We seek the biaxial strain in the (10-10) plane for which the mean nearest-neighbour distance of AlN (wurtzite) equals 1.896 Å within 0.001 Å. The calculations are done with MEAM using LAMMPS 22 Jul 2025. Calculations could be carried out at -1.6, -0.8, 0, +0.8 and +1.6 % and at no other settings.

The first run, at 0 %, gives 1.893 Å.

The value obtained so far is too low. Since stretching a crystal usually moves its atoms apart, the search moves to +0.8 %. This run gives 1.894 Å.

Fitting a straight line to the last two runs points to about +2.40 %. We take +1.6 % as the nearest option. The result is 1.896 Å.

The tolerance is met, and the search stops after three runs.